The search covers 11 crystals that contain gold. Target: a longitudinal speed of sound of 3.8 km/s, within 0.1 km/s. Each run is one PET-OMAD-S calculation in UPET for one candidate.

Each candidate's mean nearest-neighbour distance has been calculated before. The values are listed below.

```
candidate,mean nearest-neighbour distance (Å)
Na2AuSn (F-43m),3.00
Au3Pt (Cu3Au type),2.85
La2Al2Au6SiSn (C2/m),2.74
Sc3Au2Pt (P-3m1),2.84
GaAuBi2 (P4/mmm),3.16
Ag3AuSn4 (P2/m),2.80
InAu2Bi3 (P4/mmm),3.14
AgAu2PdSn16 (P2),2.82
InAuP2 (R3m),2.43
MgAu2SnSe4 (C2/m),2.63
InAg2Au (P3m1),2.87
```

For crystals that contain gold, a larger mean nearest-neighbour distance mostly means a lower longitudinal speed of sound. We use this to choose the next candidate. The first candidate is La2Al2Au6SiSn. Its longitudinal speed of sound comes out at 3.6 km/s. This is too low. So the next crystal should have a smaller mean nearest-neighbour distance. We take MgAu2SnSe4, with mean nearest-neighbour distance 2.63 Å. It gives 3.1 km/s. This is further from the target, not closer. So mean nearest-neighbour distance does not explain everything. The search continues after MgAu2SnSe4. Since the result is too low, we choose a crystal with a smaller mean nearest-neighbour distance. This is InAuP2, at 2.43 Å. Its result is 3.8 km/s. That matches the target. The search stops here.